**Finding the pressure that gives AlGaIn4As6 (Cm) a set density**

MACE-MPA-0 calculations in MACE 0.3.16 are used to find the pressure at which AlGaIn4As6 (Cm) has a density of 5.335 g/cm³, to within 0.020 g/cm³. Runs are limited to 0, 1, 2, 3 and 4 GPa.

Starting at 1 GPa, the result is 5.130 g/cm³. The last result is too low, and pressure raises the density. The next run therefore uses 2 GPa and gives 5.212 g/cm³.

Still short of the target. Going further, to 3 GPa, gives 5.290 g/cm³. From a linear estimate, the target lies at about 3.6 GPa. Running the nearest setting, 4 GPa: 5.365 g/cm³. The search ends without a match. 3 GPa and 4 GPa are neighbours among the available settings, and their results bracket 5.335 g/cm³ without either falling within the tolerance. Closest is 4 GPa, with 5.365 g/cm³. Linear interpolation puts the target at about 3.6 GPa.